Which of the crystals that contain iridium has the wanted density of states near the Fermi level

Target: a density of states near the Fermi level of 0.28 states/eV per atom, give or take 0.03 states/eV per atom. Candidates: 13 crystals that contain iridium. Method: PBE in CP2K, one crystal per run. The geometries come from an earlier relaxation with PBEsol, not from the method used for the values.

Each candidate with its mean atomic mass, which we already have:

```
candidate   structure  mean atomic mass (u)
Pd2Ir2SiGe      P-6m2                116.33
Ga6AgIr         P-6m2                 89.80
Ni2PdIrSi4         Pm                 66.05
AlCuIr           P3m1                 94.25
PtIr             Pmmn                193.65
AgIrW2           Pmm2                166.94
V3Ir            Pm-3n                 86.26
ZnIrAs2           R3m                101.86
CuIr           P4/mmm                127.88
ZrIrMo2Si4         Pm                 73.46
NiPd2IrSi2       P3m1                 86.65
CuIr             Pmmn                127.88
Cu5Ir            R-3m                 84.99
```

Earlier results on crystals that contain iridium link the two properties. Where the mean atomic mass is higher, the density of states near the Fermi level is mostly higher as well, and this guides which candidate to try.

We start with ZrIrMo2Si4, which gives 0.66 states/eV per atom.

Above target. Next is Ni2PdIrSi4, with a lower mean atomic mass of 66.05 u. Result: 0.28 states/eV per atom.

This is the crystal that was sought, with a value matching 0.28 states/eV per atom.